Target minimum direct gap 1.025 eV, tolerance 0.200 eV, among 10 crystals of three elements. Calculations one candidate at a time, OFR2 in VASP. Geometries come from an earlier relaxation with r2SCAN.

Each candidate's mean atomic mass is already available:

| candidate | mean atomic mass (u) |
|---|---|
| TaGaO4 (C2/m) | 52 |
| Ge4PbO9 (C2) | 46 |
| RbReO4 (I4_1/a) | 56 |
| TiNiGe (half-Heusler) | 60 |
| NbGaO4 (C2/m) | 38 |
| Lu2SnTe (I-42d) | 149 |
| CdCN2 (R-3m) | 38 |
| SiGe2C3 (P3m1) | 35 |
| InAgS2 (I-42d) | 72 |
| ZnGa2O4 (spinel) | 38 |

Earlier results for crystals of three elements show that a higher mean atomic mass mostly goes with a smaller minimum direct gap. This guides the choice of the next candidate.

1. The first candidate, Ge4PbO9, gives 3.950 eV.
2. Since the value is above the target, InAgS2 follows, with its higher mean atomic mass of 72 u. It gives 0.479 eV.
3. From a linear estimate the target lies at a mean atomic mass of about 68 u. TiNiGe, with 60 u, comes nearest of those left and gives 1.529 eV.

Search ended without a match after three runs. From the results so far and the search rule, the wanted crystal should have a mean atomic mass between 60 u and 72 u, but no untried candidate falls in that range. Closest result: TiNiGe, at 1.529 eV.